**Finding the pressure that gives KBr (CsCl type) a set lattice parameter a**

Question: at which pressure does the lattice parameter a of KBr (CsCl type) reach 3.75 Å, within 0.01 Å? Answered with PBEsol calculations in SIESTA. Only the settings 0, 2, 4 and 8 GPa are open for runs.

First run at 0 GPa: 3.94 Å. The last result is too high, and pressure usually shortens the lattice parameters. The next run therefore uses 4 GPa and gives 3.75 Å. This meets the target within the tolerance, and no further runs are needed.